The task is to find, among 10 crystals of three elements, a crystal whose minimum optical phonon frequency is 146.45 cm⁻¹ within 5.00 cm⁻¹. Calculations with PET-MAD-S 1.6 in UPET treat one candidate after another.

For each candidate, the bulk modulus is already known from previous calculations:

```
candidate          bulk modulus (GPa)
Ca2Ga3Pb3 (P-4m2)               40.72
Ca2PbF6 (P-3m1)                 78.95
Ta2Nb3N5 (P-6m2)               279.78
HfWN2 (P-6)                    282.60
Cu2AgRh (Heusler)              153.24
Al2PN (P3m1)                   122.85
Cd8Se5S3 (C2/m)                 70.29
Pd3PtGe4 (Pm)                  123.10
Hf3TaC4 (Pm-3m)                235.81
GeSnC14 (Imm2)                 280.21
```

For crystals of three elements, previous calculations show a trend: the bulk modulus and the minimum optical phonon frequency mostly rise together. A higher bulk modulus therefore suggests a higher minimum optical phonon frequency.

Starting with Pd3PtGe4, we obtain a minimum optical phonon frequency of 71.87 cm⁻¹. This is too low, so a crystal with a higher bulk modulus is next: Hf3TaC4, with 235.81 GPa. It gives 123.44 cm⁻¹. To raise the result, we choose Ta2Nb3N5, whose bulk modulus of 279.78 GPa is higher. The calculation gives 86.51 cm⁻¹. For Ta2Nb3N5 the value went the wrong way, although the rule of thumb suggested otherwise. The bulk modulus alone does not decide the outcome. To raise the result, we choose HfWN2, whose bulk modulus of 282.60 GPa is higher. The calculation gives 143.31 cm⁻¹. This result lies within the tolerance, which identifies the crystal being searched for.